Which of 10 crystals that contain nitrogen has an effective hole mass of 1.183 mₑ, within 0.030 mₑ? To find out, we calculate the effective hole mass of one candidate after another with optB88-vdW in CP2K. Previous calculations have established the band gap of each candidate. These values are collected here.

```
candidate          band gap (eV)
HfGeN2 (R-3m)              0.549
Ca6BiSbN2 (Fm-3m)          0.383
YSc2AlN4 (Pmmm)            0.314
AlInB2N4 (P3m1)            0.646
SrCN2 (R-3m)               3.050
Mg3ZnSi4N8 (P1)            3.633
AlGa4N5 (R3m)              1.787
AgBiNF (P3m1)              1.016
ScN (P6_3/mmc)             0.477
YScGaN3 (Imm2)             1.048
```

Since earlier results for crystals that contain nitrogen show that a larger band gap mostly goes with a larger effective hole mass, the band gap serves as a guide in this search.

The search begins with ScN. Its calculated effective hole mass is 0.347 mₑ. This is too low, so a crystal with a larger band gap is next: SrCN2, whose band gap is 3.050 eV. It gives 0.867 mₑ. The result lies below the target. We therefore move to a larger band gap and calculate Mg3ZnSi4N8 (3.633 eV), which yields 1.185 mₑ. The search is complete after three runs, with this crystal as the result.